The aim here is to find the biaxial strain in the (0001) plane at which the volume per atom of TiCd2SnO6 (R3) comes to 12.23 Å³, within 0.02 Å³. Each step is a PET-MAD-S 1.6 calculation run in UPET. Calculations are available only at -1.6, -0.8, 0, +0.8 and +1.6 %, so the answer has to be one of these settings.

The search opens with a run at 0 %, which gives 12.41 Å³. Because stretching a crystal usually gives it more volume and the current value is too high, the search moves to -0.8 %. The result there is 12.31 Å³. A straight line through the last two runs reaches the target at about -1.44 %. The nearest available setting is -1.6 %, which gives 12.22 Å³. The result is therefore acceptable and no further runs are needed.